Which of the crystals that contain selenium reaches the wanted minimum optical phonon frequency?

This page follows a search among 8 crystals that contain selenium for a minimum optical phonon frequency of 76.83 cm⁻¹, within 1.00 cm⁻¹. Each candidate gets its own PBEsol+U calculation in VASP. Previous calculations supply the mean nearest-neighbour distance for all candidates. We list them here.

```
candidate,structure,mean nearest-neighbour distance (Å)
ZnAlSeN,R3m,2.06
ZnAlSbSe,R3m,2.51
MgZnTeSe,Pmm2,2.54
ZnAlPSe,R3m,2.36
CuAgSe,Cmcm,2.42
VCu3Se4,P-43m,2.36
Zn2TeSe,P3m1,2.46
MgMnTeSe,Pmm2,2.63
```

Earlier results for crystals that contain selenium show that those with a larger mean nearest-neighbour distance mostly have a lower minimum optical phonon frequency. We use this to guide the choice.

We start with MgZnTeSe, which gives 53.06 cm⁻¹.

We need a higher result, so we take ZnAlPSe, with a smaller mean nearest-neighbour distance of 2.36 Å. The calculation gives 76.83 cm⁻¹.

This crystal meets the target of 76.83 cm⁻¹, so the search ends after two runs.